### Target volume per atom of W3MoSe2S6 (Imm2): determination of the biaxial strain in the (010) plane

The biaxial strain in the (010) plane is sought at which W3MoSe2S6 (Imm2) has a volume per atom of 18.21 Å³ within 0.06 Å³. Each run is an LDA calculation in SIESTA. The choice of setting is restricted to -2, -1, 0, +1 and +2 %.

The first run, at 0 %, gives 17.68 Å³. So far the value is too low, and stretching a crystal usually gives it more volume. This points to +2 %, which gives 18.24 Å³. This meets the target within the tolerance, and no further runs are needed. Exactly 18.21 Å³ lies at about +1.89 %, by interpolation between runs.